The aim is to find the pressure at which MgZn2SeS2 (P3m1) has a density of 4.02 g/cm³, to within 0.01 g/cm³. Each trial setting is calculated with PBEsol using SIESTA. Runs are available at 0, 1, 2, 3 and 4 GPa and at no other settings.

The search opens with a run at 2 GPa, which gives 3.97 g/cm³. The value obtained so far is too low. Since pressure raises the density, the next run uses 4 GPa, which gives 4.07 g/cm³.

Fitting a straight line through the last two runs, we expect the target near 3.0 GPa. The closest setting available is 3 GPa, and there the result is 4.02 g/cm³. That is within the tolerance, and the search stops here, after three runs in total.